Searching crystals that contain selenium for a target band gap

Which of 10 crystals that contain selenium has a band gap of 1.27 eV, within 0.04 eV? We calculate the band gap one candidate at a time with revPBE+D3(BJ) in Quantum ESPRESSO 7.5. The crystal structures used here had been relaxed beforehand with PBE+D3(BJ).

The mean atomic mass of each candidate is known beforehand and is shown below.

\begin{tabular}{lr}
\hline
candidate & mean atomic mass (u) \\
\hline
InGeSbSe4 (R3m) & 89 \\
Bi2Sb2Te3Se3 (Pm) & 128 \\
In4Se3S (P3m1) & 91 \\
Bi7AsSe4 (P3m1) & 154 \\
BiSbSe3 (R3m) & 114 \\
CdPbSeS (P3m1) & 108 \\
Ge2Sn2TeSe3S4 (P3m1) & 73 \\
InSbSe3 (R3m) & 95 \\
Ga4Se3S (P3m1) & 68 \\
Al4Se3S (P3m1) & 47 \\
\hline
\end{tabular}

In earlier results for crystals that contain selenium, the ones whose mean atomic mass is higher mostly have a band gap that is smaller, so the mean atomic mass is a useful guide here.

The first candidate is In4Se3S, and its band gap comes out as 0.45 eV. Below the target. Al4Se3S has a lower mean atomic mass, 47 u, and gives 1.29 eV. This is the crystal we were looking for, so the search stops here.